Determination of the share of Se replaced by S at which InCuSe2 (I-42d) attains a given Debye temperature

For InCuSe2 (I-42d), the Debye temperature depends on the share of Se replaced by S. The aim is to find the setting that gives 230.56 K within a tolerance of 3.00 K, and PET-OMat-S calculations in UPET 0.3.1 are used for this. The settings at which a calculation may be performed are restricted to 0, 25, 50, 75 and 100 %.

The search is begun at 100 %, where 276.46 K is found. A result that is too high was obtained at the extreme setting used first. Hence only the settings on the remaining side need be considered. With 75 %, the value 260.52 K is found.

If the last two points are joined by a straight line, the target is met at roughly 28 %. At 25 %, the nearest setting that can be used, the result is 232.09 K. The target of 230.56 K is thus met within the tolerance, and the search is complete after three runs.